Search among films that contain arsenic for a target ionisation energy

Goal: find which of 13 films that contain arsenic has an ionisation energy of 7.299 eV, within 0.050 eV. Candidates are calculated one at a time with PBEsol in Quantum ESPRESSO.

Earlier calculations have already provided the mean nearest-neighbour distance of every candidate:

```
candidate,crystal structure,film,mean nearest-neighbour distance (Å)
GaInAsN(11-20),P3m1,5.6 Å,2.074
In5As4P(11-20),R3m,8.6 Å,2.592
GaIn2SbAs2(11-20),P3m1,4.3 Å,2.540
Al2GaAsP2(100),Imm2,11.7 Å,2.359
BaCa2As2(100),Cmc2_1,6.9 Å,2.935
Al7Sb2As5(110),–,"14 Å, Sb at the surface",2.464
SrCd2As2(0001),P-3m1,22.0 Å,2.774
TiWAsP(010),Imm2,6.6 Å,2.434
Mg2AsI(11-20),P3m1,6.2 Å,2.630
SrAs2O6(11-20),P-31m,9.8 Å,1.877
Al3GaIn2As3P3(010),Cm,18.2 Å,2.405
Al2In2BAs5(010),Cm,6.0 Å,2.338
GaIn2As3(100),I-4m2,4.2 Å,2.507
```

Among films that contain arsenic, a larger mean nearest-neighbour distance has mostly gone with a lower ionisation energy in earlier results, and the choice follows this.

1. The first candidate is Al7Sb2As5(110), with an ionisation energy of 4.744 eV.
2. Below target. The next candidate, SrAs2O6(11-20), has a smaller mean nearest-neighbour distance of 1.877 Å and gives 7.318 eV.

With the target, 7.299 eV, met, this is the crystal sought. The search ends after two runs.